## Adjusting the share of Al replaced by In to reach a set effective electron mass in Al3GaO6 (Cm)

We sought the share of Al replaced by In at which the effective electron mass of Al3GaO6 (Cm) reaches 0.17 mₑ to within 0.01 mₑ, using PBE calculations in VASP. Runs are available at 0, 33.3, 66.7 and 100 % and at no other settings.

We began at 66.7 %, which yielded 0.21 mₑ.

The result lies above the target. To establish the trend, a second point was calculated at 100 %, giving 0.17 mₑ.

With this value inside the tolerance, the search was concluded.